Here it is shown how the thickness of a film with (10-10) faces can be found at which the mean nearest-neighbour distance of PtTe2 (CdI2 type) equals 2.673 Å to within 0.002 Å. Each run is a calculation with PBE in GPAW. The choice of settings is limited, since a run can be set up only at 3.5, 7, 10.5 and 14 Å.

The first run is made at 7 Å, and a value of 2.665 Å is obtained.

So far the value is too low. One run is not enough to show which way to go, so the calculation is repeated at 10.5 Å, giving 2.672 Å. The target is therefore met within the tolerance, and the search ends here after two runs.